Selecting from films with (010) faces by minimum direct gap

We search among 9 films with (010) faces for one with a minimum direct gap of 1.967 eV within 0.070 eV, computing one candidate at a time with PBEsol in VASP.

Earlier calculations give the mean nearest-neighbour distance for every candidate, as the following table shows.

| candidate | crystal structure | film | mean nearest-neighbour distance (Å) |
|---|---|---|---|
| Sr2CN2Cl2(010) | C2/m | 10.6 Å | 2.08 |
| MgCdHgTe3(010) | Imm2 | 6.9 Å | 2.77 |
| AlGa2In2P5(010) | Cm | 5.9 Å | 2.37 |
| Al3Ga2As3P2(010) | Cm | 4.0 Å | 2.33 |
| Ge2N2O(010) | Cc | 10.8 Å | 1.80 |
| Al4Sb3As(010) | Cm | 10.7 Å | 2.55 |
| Ge2BiSbTe5(010) | Cm | 12.1 Å | 2.81 |
| RbInBr4(010) | P2_1/c | 7.2 Å | 2.67 |
| GeTe2O6(010) | P2_1/c | 10.3 Å | 1.90 |

Among films with (010) faces, a larger mean nearest-neighbour distance has mostly gone together with a smaller minimum direct gap in earlier results, and the search makes use of this.

Candidate one is GeTe2O6(010), which yields 2.531 eV. To lower the result, we pick Sr2CN2Cl2(010), whose mean nearest-neighbour distance is larger at 2.08 Å. The calculation gives 3.293 eV. For Sr2CN2Cl2(010) the value moves the wrong way. The mean nearest-neighbour distance guides the search only in part, and we continue. To lower the result, we pick Al4Sb3As(010), whose mean nearest-neighbour distance is larger at 2.55 Å. The calculation gives 0.825 eV. From a linear estimate through the last two points, the target lies at a mean nearest-neighbour distance of about 2.33 Å. Al3Ga2As3P2(010), at 2.33 Å, comes closest and returns 1.984 eV. This crystal is the one the search looks for, and the search ends after four runs.